The thickness of a film with (11-20) faces at which HfP (P6_3/mmc) reaches a chosen work function

The target is a work function of 4.6 eV for HfP (P6_3/mmc), with a tolerance of 0.1 eV, and the setting to be varied is the thickness of a film with (11-20) faces. The calculations are done with r2SCAN in VASP. The calculations are possible at the settings 3.6, 5.4, 7.3 and 9.1 Å and at no others.

The initial run is made at 7.3 Å and gives 4.0 eV.

The value lies below the target. Since one run alone does not indicate the direction to take, a second calculation is done at 3.6 Å, which gives 4.6 eV. This is within the tolerance, and the search ends here after two runs.